## Adjusting pressure to reach a set lattice parameter a for WSnO5 (Cc)

Calculations with SevenNet-l3i5 in SevenNet 0.13.0 serve to determine the pressure at which WSnO5 (Cc) reaches a lattice parameter a of 13.1456 Å, within 0.0100 Å. The accessible settings are limited to 0, 2, 4 and 6 GPa, and no intermediate values can be run.

Starting at 0 GPa, the result is 13.2834 Å. Physically, pressure usually shortens the lattice parameters. The value so far being too high, the next run uses 4 GPa and produces 13.1428 Å. This is within the tolerance of the target, and the search ends. An interpolation between the runs places exactly 13.1456 Å at about 3.92 GPa.